**A target formation energy among crystals that contain yttrium**

The question is which of 10 crystals that contain yttrium has a formation energy of -1.03 eV/atom, within 0.10 eV/atom. The formation energy is calculated with PBE in the unnamed plane-wave code, one candidate at a time. For every candidate, the mean atomic mass is already available. The list follows.

```
candidate,mean atomic mass (u)
Y2Sc3AlIn2N8 (Pmm2),43
Y2AlIn5 (I4/mmm),97
YScO3 (I4/mcm),36
Y2TaNO8 (Cm),42
CsYZn8 (C2/m),74
YSc2In3N6 (Cm),51
YSc3BN5 (R3m),30
RbYAg8 (C2/m),104
LiYTa (P6_3/mmc),92
La2YAl3O9 (P4/mmm),39
```

Among crystals that contain yttrium, a higher mean atomic mass usually goes with a higher formation energy. The search uses this to pick the next candidate.

1. The first candidate is Y2AlIn5. Its formation energy comes out as -0.40 eV/atom.
2. The result is above the target. The next candidate should have a lower mean atomic mass. That is CsYZn8, at 74 u, which gives -0.06 eV/atom.
3. The result for CsYZn8 moved away from the target, against the rule of thumb. So the mean atomic mass is not all that counts. The search goes on. With the last result too high, YSc2In3N6 is chosen next for its lower mean atomic mass of 51 u. Its calculation gives -0.71 eV/atom.
4. A straight line through the last two results puts the target at a mean atomic mass of about 40 u. Of the crystals left, La2YAl3O9 comes nearest, with 39 u. It gives -3.23 eV/atom.
5. From a straight line through the last two results, the mean atomic mass should be about 49 u. Y2Sc3AlIn2N8, with 43 u, is the nearest one left. It gives -1.09 eV/atom.

This crystal is the one that was searched for.